## Target maximum zone-centre phonon frequency without LO shift among crystals with the rutile structure

Among 13 crystals with the rutile structure, I search for a maximum zone-centre phonon frequency without LO shift of 480.04 cm⁻¹ within 20.00 cm⁻¹, using HSE06 in the unnamed plane-wave code for one candidate after another. Below, the candidates are listed with their known mean atomic mass.

```
candidate  mean atomic mass (u)
RuSe2                     86.34
TiO2                      26.62
RuS2                      55.06
Ti2N                      36.58
SnO2                      50.24
VO2                       27.65
IrS2                      85.45
VS2                       38.35
TiS2                      37.33
GeO2                      34.88
IrO2                      74.74
RuO2                      44.36
TiSe2                     68.60
```

I chose candidates with this in mind: among crystals with the rutile structure, earlier results show that the maximum zone-centre phonon frequency without LO shift is mostly lower where the mean atomic mass is higher.

For SnO2, the first candidate, I get 775.81 cm⁻¹. Too high, so next comes IrS2 with a higher mean atomic mass of 85.45 u, giving 486.62 cm⁻¹. With this result, the search is complete. This is the crystal I was after.